Among 9 crystals that contain niobium, we seek one whose formation energy is -2.1287 eV/atom, to within 0.1000 eV/atom. Each candidate is calculated in turn with LDA, using SIESTA. Earlier calculations provide the mean nearest-neighbour distance for every candidate. These values are collected below.

| candidate | mean nearest-neighbour distance (Å) |
|---|---|
| NbWMo2O8 (P1) | 2.0083 |
| Ti2NbVS8 (Pmmm) | 2.3342 |
| Nb2Mo2Se7S (P3m1) | 2.5367 |
| TaNbC2 (P-6m2) | 2.1175 |
| Nb2WMo2 (C2/m) | 2.7085 |
| ScTaNbAlO8 (Cm) | 1.8890 |
| Ti2NbN3 (I4/mmm) | 2.0836 |
| ZrNb3N4 (C2/m) | 2.1621 |
| NbSbP2I2 (P-6m2) | 2.7523 |

The choice is guided by a tendency seen in earlier results for crystals that contain niobium: a larger mean nearest-neighbour distance mostly goes with a higher formation energy.

For Nb2Mo2Se7S, the first candidate, the formation energy is found to be -0.8327 eV/atom. The value lies above the target, which points to a crystal with a smaller mean nearest-neighbour distance. For ZrNb3N4, with 2.1621 Å, the result is -1.8345 eV/atom. A linear estimate from the last two results places the target near a mean nearest-neighbour distance of 2.0521 Å. The closest remaining candidate is Ti2NbN3, with 2.0836 Å. It yields -2.1562 eV/atom. This crystal is therefore the one sought, and the search ends here.